This search goes through 16 crystals that contain scandium, calculating one formation energy at a time with PBEsol in VASP, until one comes within 0.1000 eV/atom of -1.6913 eV/atom. From earlier calculations, the candidates have the following values of mean nearest-neighbour distance.

| candidate | structure | mean nearest-neighbour distance (Å) |
|---|---|---|
| Sc2Ga | P6_3/mmc | 2.84 |
| NaSc2AgO4 | C2/m | 2.16 |
| Sc4Al2GaInN8 | P2/m | 2.15 |
| ScNbGe2O8 | I-4m2 | 1.80 |
| Lu2YSc3O9 | P3m1 | 2.17 |
| ScAl2InAs4 | P4/mmm | 2.70 |
| YSc4In2N7 | R3m | 2.27 |
| Sc2Zn2AlInO8 | Cm | 1.98 |
| Sc2HfSiO7 | Cm | 1.82 |
| Sc2B3N5 | R3m | 1.68 |
| Sc6AlInN8 | Cm | 2.19 |
| Mg2Sc | P6_3/mmc | 3.20 |
| ScAgO2 | R-3m | 2.06 |
| La2ScAlO6 | P4/mbm | 2.05 |
| ScAg | CsCl type | 2.93 |
| ScZrHf2 | Pmm2 | 3.10 |

We can narrow the search with a trend seen in earlier results for crystals that contain scandium: those with a larger mean nearest-neighbour distance mostly also have a higher formation energy. The first candidate is Mg2Sc, with a formation energy of 0.0265 eV/atom. Since the result is above the target, we look for a smaller mean nearest-neighbour distance. ScAl2InAs4, at 2.70 Å, gives -0.4051 eV/atom. The value lies above the target. We therefore choose a crystal with a smaller mean nearest-neighbour distance, namely Lu2YSc3O9 (2.17 Å), which gives -3.5500 eV/atom. Too low. The next choice is YSc4In2N7, with a larger mean nearest-neighbour distance of 2.27 Å, and it yields -1.3841 eV/atom. The linear estimate from the last two results is a mean nearest-neighbour distance of about 2.26 Å. The closest remaining candidate is Sc6AlInN8, with 2.19 Å, and it yields -1.6646 eV/atom. The search ends here, as this crystal matches what we were looking for.